We wish to know the biaxial strain in the (001) plane at which the mean nearest-neighbour distance of ZrV2 (cubic Laves) comes to 2.72 Å, give or take 0.01 Å. Calculations with r2SCAN, carried out in GPAW 26.7.0, will settle the question. The calculations can be carried out only at the following settings: -3.6, -2.4, -1.2 and 0 %.

Starting at 0 %, the result is 2.75 Å. It is known that stretching a crystal usually moves its atoms apart. With the present result too high, that points us towards -1.2 %, and the calculation there gives 2.72 Å. The value is now close enough to 2.72 Å, and no further runs are needed.